Using VASP with PBE+D3(BJ), the band gap is calculated for one of 12 crystals that contain aluminium after another, until one comes within 0.08 eV of 2.04 eV.

Earlier calculations already give the formation energy for every candidate, as listed here.

| candidate | structure | formation energy (eV/atom) |
|---|---|---|
| Al3GaTe2SeS | P3m1 | -0.4842 |
| Al4SeS3 | P-6m2 | -0.8471 |
| VAlTe4 | P-6m2 | -0.1540 |
| Al2SbPO8 | P222 | -1.9365 |
| AlBiO3 | P4mm | -2.1836 |
| Al2AsBr | Cm | -0.3196 |
| AlSbPN | P3m1 | -0.1737 |
| AlCuTe2 | I-42d | -0.2507 |
| AlPTe2S2 | C2 | -0.2684 |
| Al2Ga3InN6 | P31m | -0.7737 |
| AlAuH4 | Cmmm | 0.2422 |
| Al2PN | R3m | -0.6936 |

Among crystals that contain aluminium, a higher formation energy has mostly gone with a smaller band gap in earlier results. That is a useful guide for picking the next candidate.

The search starts with Al2PN, which gives 0.00 eV.

The value falls short, so the search turns to AlBiO3, whose formation energy is lower at -2.1836 eV/atom. Its result is 1.96 eV.

This crystal is within the tolerance, and the search is complete.